Out of 9 crystals of space group P2_1/m that contain germanium, which one has an effective electron mass of 0.157 mₑ (within 0.010 mₑ)? To find out, we calculated the effective electron mass for the candidates one after the other, using PBE in CP2K 2026.2. The table below lists the band gap of each candidate, taken from earlier calculations.

<table>
<tr><th>candidate</th><th>band gap (eV)</th></tr>
<tr><td>HfSiGeN4</td><td>2.2</td></tr>
<tr><td>SiGeSnN4</td><td>1.6</td></tr>
<tr><td>Ge2SnN4</td><td>1.0</td></tr>
<tr><td>Hf2GeN4</td><td>1.5</td></tr>
<tr><td>SiGe</td><td>0.5</td></tr>
<tr><td>GeSnO4</td><td>0.7</td></tr>
<tr><td>HfGeO4</td><td>3.3</td></tr>
<tr><td>GeSn2N4</td><td>0.3</td></tr>
<tr><td>Li2TaNbGe2O10</td><td>3.5</td></tr>
</table>

For crystals of space group P2_1/m that contain germanium, a larger band gap usually goes along with a larger effective electron mass, based on earlier results. This helped us choose the next candidate. The first candidate is Li2TaNbGe2O10, and its effective electron mass comes out as 2.442 mₑ. This is higher than we want, so we went to GeSn2N4, whose band gap of 0.3 eV is smaller. We get 0.108 mₑ. The linear estimate from the last two results is a band gap of about 0.4 eV. We chose SiGe, the nearest of those left at 0.5 eV, and got 0.156 mₑ. This matches 0.157 mₑ within the tolerance, so the search is over.